Target: a lattice parameter a of 2.5535 Å for AlB7N8 (Imm2), within 0.0007 Å. Setting to vary: pressure. Each value is calculated with LDA in CP2K. Only 0, 1.5, 3 and 6 GPa can be used as settings.

We start at 0 GPa. The result is 2.5571 Å. The value so far is too high. Since pressure usually shortens the lattice parameters, the next setting is 1.5 GPa. It gives 2.5534 Å. The tolerance is met, and no further run is needed. To hit 2.5535 Å exactly, the setting would be about 1.46 GPa. This is an interpolation between the runs.